Target for this search: a shortest interatomic distance of 3.422 Å for Ca (I4/mmm), within 0.030 Å, set by choosing the pressure. The runs are done with PBEsol in the unnamed code. Runs are possible only at the following settings: -2, -1, 0, 0.3, 0.7, 1.5, 3, 5, 7.5 and 10 GPa.

The first run, at 0 GPa, gives 3.748 Å. At present the value is too high. Physics tells us that pressure usually brings the atoms closer together, so 5 GPa comes next. Its result is 3.487 Å. The last change moved toward the target without reaching it, and 7.5 GPa, further on, gives 3.407 Å. This lies within the tolerance, so the search ends here. An interpolation between the runs gives about 7.031 GPa for exactly 3.422 Å.